Here the target is a volume per atom of 36.0 Å³ for CsAuSe (Cmcm), within 0.1 Å³, and the quantity we vary is the biaxial strain in the (001) plane. Calculations are done with PBEsol in VASP. Keep in mind that calculations are available only at 0, +0.75, +1.5 and +2.25 %, so the answer has to be one of these settings.

Starting at 0 %, we find 35.4 Å³.

So far the result is too low. Recall that stretching a crystal usually gives it more volume. Following that, we try +0.75 % next and obtain 35.7 Å³.

The linear estimate through the last two runs is about +1.50 %. At +1.5 %, the nearest setting available, the result is 36.0 Å³.

The result lies within the tolerance, and we are done.